Task: find the strain along [001] under uniaxial stress at which Ba2SnO4 (I4/mmm) has a minimum direct gap of 3.052 eV (tolerance 0.010 eV). Calculations are run with WC in FLEUR. Relaxation of the structures had been done with PBEsol in advance. The available settings are limited to -0.8, 0, +0.8 and +1.6 %.

Run 1, at 0 %: 3.123 eV.

Above target. To learn the direction, +0.8 % is tried next: 3.071 eV.

Further in the same direction, at +1.6 %, a value of 3.018 eV is found.

No setting meets the tolerance. The target of 3.052 eV lies between the results for +0.8 % and +1.6 %, which are neighbouring settings, but neither result is close enough. The closest is +0.8 %, with 3.071 eV. A straight line between the two results reaches the target at about +1.09 %.